Finding a crystal with a set mean nearest-neighbour distance among crystals of space group Amm2

This search runs through 17 crystals of space group Amm2 one by one. It stops at a mean nearest-neighbour distance of 2.40 Å, within 0.03 Å. All calculations use PET-MAD-S 1.6 in UPET.

Below, each candidate appears with its known mean atomic mass.

\begin{tabular}{lr}
\hline
candidate & mean atomic mass (u) \\
\hline
CsPbF3 & 79 \\
Y2GaIn2As & 92 \\
ZnHg3Te4 & 147 \\
Si3SnC4 & 31 \\
LiGaS2 & 35 \\
AlInB2P4 & 36 \\
K2PdBr3Cl & 66 \\
ZrTiGe2 & 71 \\
Ti3Cu5IrW & 84 \\
Ge7Sn & 78 \\
GaIn3P4 & 67 \\
Ag5PS4I2 & 79 \\
PtRu2W & 145 \\
Si5Pb3 & 95 \\
Ga2W2BC & 88 \\
Al2Ni2CuAg & 57 \\
Cs4Ag2BiSb & 135 \\
\hline
\end{tabular}

Earlier results for crystals of space group Amm2 show a trend. Those with a higher mean atomic mass mostly have a larger mean nearest-neighbour distance. This guides the choice. Candidate one is K2PdBr3Cl. Result: 2.65 Å. The result is too high. Next is AlInB2P4, with a lower mean atomic mass (36 u). It gives 2.14 Å. By a linear estimate, the target lies near a mean atomic mass of 51 u. The next candidate is Al2Ni2CuAg (57 u), the closest left. It gives 2.42 Å. The result for Al2Ni2CuAg is 2.42 Å, which meets the target. The search is done.